Finding the shear strain between [110] and [001] that gives Si (diamond) a desired mean nearest-neighbour distance

This section seeks the shear strain between [110] and [001] at which Si (diamond) attains a mean nearest-neighbour distance of 2.351 Å, to within 0.001 Å, using r2SCAN as implemented in the unnamed code. Calculations are available only at 0, +1.12, +2.25 and +3.38 %, so the answer can be given only in terms of these settings.

The search begins at 0 %, where the calculation yields 2.357 Å. The opening run used a setting at the limit of the range, and its value turned out to be too high. This left only one side of the range open, so the search moved on to +1.12 %, where the value was 2.351 Å. This falls within the tolerance around the target of 2.351 Å, so the search closes after two runs.